Which share of Cl replaced by Br puts the volume per atom of CsRbPdCl6 (F-43m) at 29.503 Å³, within 0.200 Å³? Calculations with r2SCAN in VASP 6.6.1 settle it. Runs are only available at 0, 16.7, 50, 83.3 and 100 %.

Starting at 0 %: 28.813 Å³.

16.7 % comes next, because the first run sat at the limit of the settings and fell short, leaving only one side. It gives 29.618 Å³.

That is close enough, so the search stops after two runs.